Goal for LiTa2AgS6 (Cmmm): find the pressure that gives a lattice parameter b of 9.077 Å, to within 0.010 Å. Runs are done in VASP at the PBEsol level. The available settings are 0, 1.5, 3, 4.5 and 6 GPa, and no others can be run.

At 4.5 GPa the result is 8.908 Å. Current value too low. As pressure usually shortens the lattice parameters, 1.5 GPa is the setting to try now. It gives 9.020 Å. Drawing a straight line through the two latest results points to roughly 0.0 GPa. At 0 GPa, the nearest setting, the value is 9.083 Å. This meets the target of 9.077 Å. Search ends.